Search over strain along [001] under uniaxial stress for a target volume per atom in MgZn2O3 (Cc)

Calculations with rigid-ion Morse in LAMMPS serve to locate the strain along [001] under uniaxial stress at which MgZn2O3 (Cc) reaches a volume per atom of 11.544 Å³, within 0.010 Å³. Runs are possible at -4.5, -3, -1.5 and 0 % only, so the answer has to be one of these settings.

At −1.5 %, the first run yields 11.713 Å³.

It is known that stretching a crystal usually gives it more volume. With the current value too high, this points to −4.5 %, and the result there is 11.550 Å³.

That result lies close enough to 11.544 Å³, so no further run is needed.